At which biaxial strain in the (0001) plane does the band gap of MgZnSe2 (R3m) come to 2.80 eV, within 0.01 eV? Calculations with HSE06@PBE, run in GPAW, are used to answer this. The geometries used here come from an earlier relaxation with LDA. The available settings are limited to -0.75, 0, +0.75 and +1.5 %.

The first run is made at +1.5 %. Result: 2.60 eV. An extreme setting was used first and produced a result below the target. Only one side of the range is left to search. 0 % gave 2.77 eV. The last change moved toward the target without reaching it. At -0.75 %, further along, 2.80 eV is obtained. The target of 2.80 eV is met within the tolerance. The search is complete after three runs.

The runs are collected in the following table, in the order in which they were carried out.

```
strain (%)  band gap (eV)
1.5                  2.60
0                    2.77
-0.75                2.80
```